## A search through crystals of four elements for a wanted value of Debye temperature

The task is to find, among 10 crystals of four elements, one whose Debye temperature is 402 K to within 10 K. Each candidate is calculated in turn with PET-OMat-S in UPET.

We start from known values. The mean nearest-neighbour distance of each candidate has been calculated before, and the table shows the results.

| candidate | structure | mean nearest-neighbour distance (Å) |
|---|---|---|
| Al2InAs2N | I-4m2 | 2.28 |
| HfAl2W3C2 | P3m1 | 2.31 |
| Pd2Sb2PI | P2_1 | 2.61 |
| HfNbWC3 | P3m1 | 2.23 |
| Zr2VCN2 | P-3m1 | 2.23 |
| NiPtRh2Pb8 | P422 | 2.93 |
| TiTaAlRu | P4mm | 2.70 |
| TiNbCoRu | P4mm | 2.63 |
| Zn6Te3Se2S | Pm | 2.50 |
| La2TiFeO6 | Fm-3m | 2.11 |

Earlier calculations on crystals of four elements show that the Debye temperature mostly decreases as the mean nearest-neighbour distance increases. This rule, which we apply only to crystals of four elements, guides the choice.

For the first candidate, HfNbWC3, we obtain a Debye temperature of 564 K. We are above the target, so we move to Zn6Te3Se2S, with a larger mean nearest-neighbour distance of 2.50 Å. Its result is 245 K. The linear estimate from the last two results is a mean nearest-neighbour distance of about 2.37 Å. We take HfAl2W3C2, whose mean nearest-neighbour distance of 2.31 Å is nearest, and obtain 397 K. We have found the crystal we were looking for, which ends the search.